Tuning the mean nearest-neighbour distance of TlGeN2 (P6_3/mmc) by pressure

At which pressure does the mean nearest-neighbour distance of TlGeN2 (P6_3/mmc) equal 1.9206 Å, within 0.0010 Å? PBEsol calculations in SIESTA are used to answer this. Runs are available at 0, 1.5, 3 and 6 GPa and at no intermediate or further settings.

The first calculation is done at 0 GPa and gives 1.9310 Å. So far the result is too high. From physics, pressure usually brings the atoms closer together. Accordingly, 3 GPa was run next, and it gave 1.9202 Å. This is sufficiently close to the target of 1.9206 Å, so the search ends after two runs.